At which strain along [010] under uniaxial stress does the band gap of InBN2 (Cm) come to 0.46 eV? The answer is found by calculations with r2SCAN in VASP. A deviation of up to 0.02 eV is accepted. Calculations are restricted to the settings 0, +1, +2 and +3 %.

Run one uses 0 %. It yields 0.34 eV. An extreme setting was used first. Its result is too low. This leaves the settings on one side only. The workflow selects +2 % from them and obtains 0.55 eV.

A straight line through the last two runs reaches the target at about +1.1 %. The nearest available setting is +1 %. The run at +1 % gives 0.45 eV. The result matches the target of 0.46 eV within the tolerance. No further runs are needed.